Finding the strain along [111] under uniaxial stress that gives TaFePb2O6 (Fm-3m) a chosen band gap

The question here is at which strain along [111] under uniaxial stress the band gap of TaFePb2O6 (Fm-3m) reaches 4.130 eV, within 0.005 eV. We answer it with r2SCAN0 calculations in VASP. The atomic positions and cell shapes were relaxed in advance, using r2SCAN. The available settings are limited to 0, +1, +2 and +3 %.

Our first try is at 0 %, which gives 4.234 eV.

The value from the first run, made at one end of the range of settings, is too high. The remaining candidates all lie on one side of it. Taking +1 % next, we get 4.205 eV.

From a straight line through the previous two runs, the estimate is about +3.6 %. The next run is at +3 %, as near to it as we can get, giving 4.131 eV.

This lies within the tolerance around the target of 4.130 eV, and the search stops after three runs.